Among 8 films with (001) faces that contain silicon, which one has a net spin moment per atom of 0.6 μB, to within 0.1 μB? Each candidate is calculated in turn with r2SCAN, using the unnamed plane-wave code. Structural relaxation was done beforehand, with PBEsol.

From previous calculations we already know the density of states near the Fermi level of each candidate. These values are collected in the following table.

| candidate | crystal structure | film | DOS within 0.2 eV of the Fermi level (states/eV per atom) |
|---|---|---|---|
| FeNi3Si4(001) | – | 9 Å, Fe at the surface | 0.38 |
| CoRuSi2(001) | P2_1 | 13.7 Å | 0.32 |
| NbMnSi2(001) | P2_1 | 14.3 Å | 0.51 |
| Fe2Si(001) | I4/mmm | 17.6 Å | 0.71 |
| CrCoSi2(001) | P2_1 | 4.5 Å | 0.51 |
| Al2Co3Si(001) | – | 12 Å, Si at the surface | 0.59 |
| FeMoSi2(001) | P2_1 | 14.0 Å | 0.53 |
| MnSi(001) | P2_13 | 6.7 Å | 0.54 |

Previous work on films with (001) faces that contain silicon shows that a higher density of states near the Fermi level mostly comes with a larger net spin moment per atom, which gives us a sensible order in which to try the candidates.

The first candidate is MnSi(001), whose net spin moment per atom comes out at 1.1 μB. This is too high, so the next candidate should have a lower density of states near the Fermi level: FeNi3Si4(001), with 0.38 states/eV per atom. It gives 0.2 μB. To bring the value up, we pick a crystal with a higher density of states near the Fermi level: NbMnSi2(001), at 0.51 states/eV per atom. This gives 0.4 μB. Since the value is too low, we try FeMoSi2(001), whose density of states near the Fermi level is higher at 0.53 states/eV per atom. The result is 0.5 μB. This is the crystal we were looking for, so the search stops here.